The aim is to find the biaxial strain in the (100) plane at which the mean nearest-neighbour distance of ZrTiW2Si4 (Pmm2) reaches 2.586 Å within 0.001 Å. Each run uses LDA in VASP 6.6.1. Only the settings -0.5, 0, +0.5 and +1 % are available for calculation.

The search starts at 0 %, which gives 2.572 Å. The last result was too low. The relevant physical fact is that stretching a crystal usually moves its atoms apart. Accordingly, +0.5 % was chosen next. This run gave 2.579 Å.

A linear estimate from the last two runs places the target near +1.00 %. The run at +1 %, the nearest available setting, gives 2.586 Å. The target is met within the tolerance. The search ends with this run.